Finding the biaxial strain in the (0001) plane that gives V3Sb2 (R-3m) a target volume per atom

For V3Sb2 (R-3m), we look for the biaxial strain in the (0001) plane that gives a volume per atom of 17.520 Å³ within 0.050 Å³, using r2SCAN calculations in VASP. The setup permits runs at -2, -1, 0, +1 and +2 %. No intermediate or further settings enter the calculation.

Starting at 0 %, we find 17.801 Å³.

The current value is too high. Since stretching a crystal usually gives it more volume, the search moves to -1 %, which gives 17.539 Å³. That meets the tolerance, so no further run is needed.